One at a time, 11 crystals of space group P4/mmm that contain rhodium are examined with PBEsol in Quantum ESPRESSO 7.5 to find a crystal whose maximum zone-centre phonon frequency without LO shift comes to 318 cm⁻¹, within 7 cm⁻¹. For each candidate, the bulk modulus is already known from previous calculations:

```json
[
  {"candidate": "TaRh2Ir", "bulk modulus (GPa)": 315.7},
  {"candidate": "NbRh", "bulk modulus (GPa)": 244.7},
  {"candidate": "TaCo2Rh", "bulk modulus (GPa)": 280.7},
  {"candidate": "NbNi2Rh", "bulk modulus (GPa)": 249.2},
  {"candidate": "NbCo2Rh", "bulk modulus (GPa)": 269.9},
  {"candidate": "Al2CuRh", "bulk modulus (GPa)": 167.4},
  {"candidate": "AlCuRh2", "bulk modulus (GPa)": 218.5},
  {"candidate": "Al2RhIr", "bulk modulus (GPa)": 229.4},
  {"candidate": "VRh", "bulk modulus (GPa)": 259.4},
  {"candidate": "NbRhIr2", "bulk modulus (GPa)": 325.6},
  {"candidate": "Al2NiRh", "bulk modulus (GPa)": 191.0}
]
```

Previous results for crystals of space group P4/mmm that contain rhodium reveal that the bulk modulus and the maximum zone-centre phonon frequency without LO shift tend to move in opposite directions, those with a higher bulk modulus mostly having a lower maximum zone-centre phonon frequency without LO shift. This helps to narrow the search.

Beginning with TaRh2Ir, the maximum zone-centre phonon frequency without LO shift is found to be 228 cm⁻¹.

Since the value is too low, the next candidate should have a lower bulk modulus. VRh, with 259.4 GPa, gives 256 cm⁻¹.

The last result lies below the target, which points to a crystal with a lower bulk modulus. AlCuRh2, at 218.5 GPa, produces 319 cm⁻¹.

This crystal is therefore the one sought, and the search ends here.